# The pressure that gives Al2SeS (R3m) a chosen effective hole mass

Runs with LDA in CP2K determine the pressure at which Al2SeS (R3m) has an effective hole mass of 0.389 mₑ, within 0.004 mₑ. Runs are possible at 0, 1.5, 3 and 4.5 GPa only.

The first run, at 0 GPa, gives 0.461 mₑ. The first result, from a setting at the end of the range, lies above the target. The remaining settings all lie on one side, and the search picks 3 GPa from them. This run returns 0.387 mₑ. The value falls within the tolerance of the target, which ends the search.